Using GPAW with PBE, we search for the biaxial strain in the (001) plane giving Ga2AsP (P-4m2) a density of 4.54 g/cm³, within 0.01 g/cm³. The available settings are -3, -2, -1 and 0 %, and runs are limited to these.

We start at -1 % and obtain 4.56 g/cm³.
The value so far is too high. Since stretching a crystal usually lowers its density, the next run uses 0 %, which gives 4.51 g/cm³.
Since 4.54 g/cm³ falls between the results for the neighbouring settings -1 % and 0 %, and neither is within the tolerance, the search stops here. The nearer result is that of -1 %, 4.56 g/cm³. A straight line between the two reaches the target at roughly -0.6 %.